## Which of the crystals of three elements reaches the wanted effective hole mass

We search 13 crystals of three elements for an effective hole mass of 0.364 mₑ within 0.060 mₑ, running r2SCAN in GPAW for one candidate after another.

Known values of band gap from earlier calculations are collected here for all candidates.

\begin{tabular}{lr}
\hline
candidate & band gap (eV) \\
\hline
Zn2CdO3 (R3) & 0.6 \\
Sr3Te2Se (P-6m2) & 2.3 \\
Al3P2N (P3m1) & 0.6 \\
Ba2ZnN2 (I4/mmm) & 0.7 \\
Na2AgI3 (P-3m1) & 3.1 \\
Pb2SeS (P4/nmm) & 0.6 \\
HgPb5S6 (P-6m2) & 0.5 \\
ZrTiO4 (P2/c) & 3.5 \\
CsRb3H4 (Pm-3m) & 2.9 \\
KPbCl3 (cubic perovskite) & 2.4 \\
GaAuS2 (I-42d) & 0.3 \\
ZrTiO4 (Pmmm) & 2.3 \\
Zr2TeS3 (C2) & 1.5 \\
\hline
\end{tabular}

The choice of candidate follows a trend seen in earlier results for crystals of three elements: a larger band gap mostly comes with a larger effective hole mass.

We start with Zr2TeS3. Its effective hole mass comes out as 1.313 mₑ. Above the target, so the search turns to a smaller band gap. GaAuS2, at 0.3 eV, yields 0.189 mₑ. A straight line through the two latest results suggests a band gap of about 0.5 eV. The next run is for HgPb5S6, at 0.5 eV, and gives 0.266 mₑ. Joining the last two results by a straight line gives a band gap of about 0.8 eV. Ba2ZnN2, with 0.7 eV, is nearest among those left and yields 0.696 mₑ. The result is above the target. We move to a smaller band gap and try Zn2CdO3 (0.6 eV), which gives 0.394 mₑ. With this result, the sought crystal is found and the search is complete.